At which biaxial strain in the (0001) plane does the shear modulus of ZnSiN2 (P3m1) reach 93.9 GPa, to within 0.4 GPa? Calculations with PBEsol in Quantum ESPRESSO 7.5 answer this. No setting other than -2, -1, 0, +1 and +2 % can be run.

First run at 0 %: the result is 94.9 GPa. Too high. The direction is not yet known, so a second run is made at -2 %. It gives 98.9 GPa. The step took the value further off. On the other side, at +1 %, the result is 92.7 GPa. The results for 0 % and +1 % lie on either side of 93.9 GPa. These are adjacent settings, so there is nothing left to try, and neither is within the tolerance. Of the two, 0 % comes closer with 94.9 GPa. Interpolating linearly gives about +0.5 % for the target.